**Search over biaxial strain in the (010) plane for a target strain normal to the plane in SiGe (Cm)**

The aim is to determine the biaxial strain in the (010) plane for which SiGe (Cm) attains a strain normal to the plane of 0.744 %, within a tolerance of 0.070 %. The calculations are carried out in GPAW 26.7.0 with PBE. Calculations are available only at the following settings: -1.6, -0.8, +0.8 and +1.6 %.

At +1.6 %, the initial calculation yields -0.645 %. So far the result is too low. It is known that a crystal that is stretched in a plane usually gets thinner across it. The search therefore moves to -0.8 %, which yields 0.371 %. A linear estimate based on the last two results places the target near -1.68 %. The closest setting that can be used is -1.6 %, and it yields 0.779 %. The deviation from the target is within the tolerance, and the search stops here.